Finding a crystal with a specified electron affinity among sheets that contain sulfur

This search looks for an electron affinity of 5.37 eV, within 0.05 eV, among 9 sheets that contain sulfur. Each candidate is calculated in turn with PBE in SIESTA 5.4.2. The crystal structures were relaxed beforehand with PBE+D3(BJ). For each candidate, the band gap is known from previous calculations. These values are shown below.

| candidate | form | band gap (eV) |
|---|---|---|
| MoS2 | single layer | 1.8 |
| Re2WMo2S10 | single layer | 0.3 |
| ZrHf2S6 | 4 layers | 1.0 |
| PtSnS4 | 2 layers | 1.2 |
| PtS2 | single layer | 1.8 |
| W2MoSe2S4 | single layer | 1.8 |
| WMoS4 | 2 layers | 1.2 |
| MnS2 | single layer | 0.7 |
| HfSn2S6 | 2 layers | 0.9 |

The choice of candidates follows a trend in earlier results for sheets that contain sulfur. There, a larger band gap mostly comes with a smaller electron affinity. We start with PtSnS4, which gives 4.88 eV. The result is too low. We therefore pick a crystal with a smaller band gap: HfSn2S6, at 0.9 eV. It gives 5.91 eV. This exceeds the target. The next candidate has a larger band gap. We choose ZrHf2S6, with 1.0 eV, which yields 5.34 eV. With this result inside the tolerance, the search identifies this crystal and stops.